Screening crystals of two elements by volume per atom

We looked for a crystal among 10 crystals of two elements whose volume per atom is 22.64 Å³, within 0.50 Å³, calculating one candidate at a time using revPBE in GPAW.

The table below gives the mean atomic mass of each candidate, which is known beforehand.

```
candidate     structure  mean atomic mass (u)
ZrCu          CsCl type                 77.39
Al2W       antifluorite                 79.27
LuH2           fluorite                 59.00
CdO           rock salt                 64.20
Au2Bi       cubic Laves                200.97
SnO2           P4_2/nmc                 50.24
TaC           rock salt                 96.48
Ga2O3              C2/m                 37.49
PtSn2          fluorite                144.17
TaW3              Pm-3n                183.12
```

Earlier data on crystals of two elements point the way here. Those with a higher mean atomic mass mostly show a larger volume per atom.

A first calculation for TaW3 yields a volume per atom of 17.08 Å³. Since the value is too low, the next candidate should have a higher mean atomic mass. That is Au2Bi, at 200.97 u, and it yields 22.60 Å³. This crystal is the one we were looking for, so the search stops here.